# Volume per atom of CdSe (wurtzite) as a function of share of Se replaced by S

We asked at which share of Se replaced by S the volume per atom of CdSe (wurtzite) reaches 27.3 Å³, to within 0.2 Å³, and answered this with PBEsol calculations in VASP 6.6.1. Only the settings 0, 25, 50, 75 and 100 % are accessible in these calculations.

The first run, at 50 %, gives 26.5 Å³. The result is too low, but with only one point the direction of change is unknown. A second run at 100 % gives 24.8 Å³. A straight line through the last two runs reaches the target at about 26 %. The nearest available setting is 25 %, which gives 27.4 Å³. This is within the tolerance of the target, and the search ends here.

The table below lists all runs described above, in the order in which they were carried out.

```
share replaced (%)  volume per atom (Å³)
50                                  26.5
100                                 24.8
25                                  27.4
```